To find the biaxial strain in the (100) plane at which SnO2 (rutile) has a minimum direct gap of 1.731 eV (within 0.010 eV), I did a series of r2SCAN runs with VASP 6.6.1. Bear in mind that the only settings available for runs are -0.75, 0, +0.75 and +1.5 %.

I started at -0.75 %, which gave 1.823 eV. The first run used a setting at one end of the range, and its result was too high. That leaves only the settings on one side, so I tried 0 % next, which gave 1.733 eV. That falls within the tolerance, so no further runs were needed.